Screening crystals that contain lutetium for a target mean nearest-neighbour distance

Using PBEsol in the unnamed plane-wave code, candidates from 13 crystals that contain lutetium are calculated one after another to find a mean nearest-neighbour distance of 1.9814 Å, within 0.0500 Å. Known in advance, the mean atomic mass of the candidates is shown below.

```
candidate  structure  mean atomic mass (u)
LuMg2TaO6     P4/mmm                    50
LuVO4         I4_1/a                    48
KLuTe2        I4/mcm                   117
LuNi2B2C      I4/mmm                    54
LuTaO4        Pmn2_1                    70
LuSiO           R-3m                    73
LuAg       CsCl type                   141
Lu2C2O7         C2/m                    44
LuCrO3          Pnma                    55
LaLuS3          Pnma                    82
LuYNi2Sb2      P-4m2                   104
LuTaO4          P2/c                    70
LuAuSn        P6_3mc                   164
```

For crystals that contain lutetium, earlier results point to a link: a higher mean atomic mass usually comes with a larger mean nearest-neighbour distance. The search uses this as a guide. The first candidate is Lu2C2O7, with a mean nearest-neighbour distance of 1.5237 Å. The value lies below the target, so the search turns to a higher mean atomic mass and takes LaLuS3, at 82 u. This gives 2.6584 Å. The last two results, joined by a straight line, point to a mean atomic mass near 59 u. Next is LuCrO3, whose mean atomic mass of 55 u is closest, and it gives 2.0103 Å. Here the search stops, since this crystal meets the target within the tolerance.